Which of 12 crystals of space group Pm that contain sulfur has a formation energy of -0.719 eV/atom, within 0.030 eV/atom? The formation energy is calculated with r2SCAN+D3(BJ) in VASP 6.6.1, one candidate at a time. To guide the search, we use the mean atomic mass of each candidate, which is already available:

```
candidate    mean atomic mass (u)
Al8Te3Se3S2                  56.2
W2Te3S                      130.4
Ti2TeSe2S                    68.9
ZrTaW2SeS7                   78.6
ReMoS4                       68.4
WMo3Se2S6                    68.5
NbGaSe2S2                    64.1
In2SeS                       85.2
Re4Te3SeS4                  111.2
W3MoTe2Se5S                 110.8
HfW2MoSe4S4                  90.5
Re2W2SeS7                    87.0
```

For crystals of space group Pm that contain sulfur, earlier results suggest that the formation energy tends to be higher when the mean atomic mass is higher. We let this guide the search.

Our first choice is Re4Te3SeS4, which gives -0.239 eV/atom.

The result is above the target. The next candidate should have a lower mean atomic mass, so we take Ti2TeSe2S (68.9 u) and obtain -1.119 eV/atom.

A straight line through the last two results puts the target at a mean atomic mass of about 88.1 u. Of the remaining crystals, Re2W2SeS7 comes nearest (87.0 u), and it gives -0.656 eV/atom.

Drawing a straight line through the last two points, we expect the target near a mean atomic mass of 84.5 u. The closest remaining candidate is In2SeS, at 85.2 u, which yields -0.703 eV/atom.

This crystal meets the requirement, and we stop here after four runs.